At which strain along [001] under uniaxial stress does the mean nearest-neighbour distance of KSi2BO6 (P2_12_12_1) come to 1.6544 Å, within 0.0006 Å? This is determined here by calculations with r2SCAN, carried out in the unnamed plane-wave code. Runs can be performed at -3, -1.5, 0, +1.5 and +3 %, and at no settings in between.

The search begins at 0 %, with a result of 1.6487 Å.

At this point the result is too low. It is known that stretching a crystal usually moves its atoms apart. This points the search toward +1.5 %, where the value is 1.6515 Å.

A linear estimate from the last two results places the target near +3.1 %, so the next run is at +3 %, the closest available setting. It yields 1.6546 Å.

The value is close enough to the target, and the search ends after three runs.